Here we search among 13 crystals that contain tellurium for one with a band gap of 4.2 eV, within 0.1 eV. Each candidate is calculated in turn with HSE06 in VASP. The crystal structures had been relaxed with r2SCAN before these calculations.

Each candidate comes with a known mean atomic mass, as listed below.

```
candidate    structure  mean atomic mass (u)
Au3BiTe4          C2/m                   164
Ge8Te4SeS3        R-3m                    79
Ge2TeSe             Cm                    88
ScAuTe2          P-3m1                   124
TeSeO4            Ima2                    45
La2TeSO2          Aem2                    78
Pb4Te2SeS         C2/m                   149
Tl2Te        CdI2 type                   179
ZrAlAgTe4          I-4                   105
Hg4TeSe2S       P4/mmm                   140
Cs8TeSeS2         C2/m                   111
Ga2In2Te3Se       Fmm2                   104
Sc3Ge2BiTe8         Pm                   108
```

Among crystals that contain tellurium, a higher mean atomic mass has mostly gone together with a smaller band gap in earlier results. This helps us decide which candidate to try. Our first choice is Tl2Te. Its band gap is 0.4 eV. That is too low, so next comes a crystal with a lower mean atomic mass: La2TeSO2, whose mean atomic mass is 78 u. It gives 0.8 eV. To bring the result up, we choose TeSeO4, whose mean atomic mass is lower at 45 u. The calculation gives 4.1 eV. Its value matches the target of 4.2 eV within the tolerance, so this is the crystal the search was meant to find.